Choosing a crystal with a set effective hole mass from a group of crystals of four elements

Among 13 crystals of four elements, the aim was to find one with an effective hole mass of 2.538 mₑ, within 0.090 mₑ. Each candidate was calculated separately with r2SCAN in GPAW. All crystals had first been relaxed with PBEsol, and these structures were then used for the calculations. Before the search, the band gap of each candidate was collected from earlier calculations:

\begin{tabular}{lrr}
\hline
candidate & structure & band gap (eV) \\
\hline
Ga3In3AsP5 & Cm & 0.9 \\
ZnGeSeC & I2\_12\_12\_1 & 0.3 \\
CsSr2AsCl2 & P-6m2 & 0.8 \\
AlGa2As2P & I-4m2 & 1.8 \\
ScAl2InO6 & P-3m1 & 3.6 \\
CuTeCN & R3m & 1.5 \\
AlAgAs2P2 & C2 & 1.1 \\
Sr2ZrHfO6 & P4/m & 4.1 \\
Al4SbAsP2 & Pmm2 & 0.8 \\
Na2LiAlH6 & Fm-3m & 3.3 \\
Sr2WMoO8 & I-4 & 4.2 \\
CsLiTa2O6 & R3m & 3.2 \\
RbBa2PCl2 & P-6m2 & 1.6 \\
\hline
\end{tabular}

The choice was guided by earlier results for crystals of four elements, in which a larger band gap was mostly found together with a larger effective hole mass. I started with Ga3In3AsP5, which gave 0.188 mₑ. This was too low, so a crystal with a larger band gap was chosen next: Sr2ZrHfO6, whose band gap was 4.1 eV. It gave 1.267 mₑ. The value was too low. The next candidate therefore had a larger band gap: Sr2WMoO8, with 4.2 eV, which gave 2.485 mₑ. This was the crystal that was being looked for, so the search ended.